The question here is at which biaxial strain in the (111) plane the strain normal to the plane of AlNi (CsCl type) reaches -0.419 %, within 0.080 %. I answered it with PBEsol calculations in VASP 6.6.1. I could run the calculations only at the following settings: -1.6, -0.8, +0.8 and +1.6 %.

My first calculation was made at -1.6 % and gave 0.908 %. The last result was too high, and because a crystal that is stretched in a plane usually gets thinner across it, the following run used -0.8 %. It returned 0.439 %. A straight line through the last two runs reaches the target at about +0.66 %. The nearest available setting is +0.8 %, and it gave -0.392 %. With this value inside the tolerance, I ended the search, having made three runs.